## Adjusting pressure to reach a target lattice parameter a in Cd (hcp)

Target for this series: a lattice parameter a of 3.0044 Å for Cd (hcp), within 0.0030 Å, by adjusting the pressure. Calculations are done with PBEsol in VASP. It should be recorded that runs were possible at 0, 1, 2, 3 and 4 GPa and at no other settings.

The first run, at 4 GPa, gave 2.9623 Å.

Since the value so far is too low and pressure usually shortens the lattice parameters, the search continued with 3 GPa. This run gave 2.9733 Å.

According to a linear estimate based on the last two runs, the target lies at about 0.2 GPa. The nearest possible setting is 0 GPa, and it gave 3.0121 Å.

The last two results, joined by a straight line, indicate roughly 0.6 GPa. At 1 GPa, the closest setting, the result was 2.9982 Å.

The target of 3.0044 Å is bracketed by the results for 0 GPa and 1 GPa, which are neighbours among the available settings. Both miss the tolerance, so no setting is accepted. The result for 1 GPa is the closest, at 2.9982 Å. By linear interpolation the target would be reached at about 0.6 GPa.

The table below records each of these runs in the sequence in which it was performed.

```
pressure (GPa)   a (Å)
4               2.9623
3               2.9733
0               3.0121
1               2.9982
```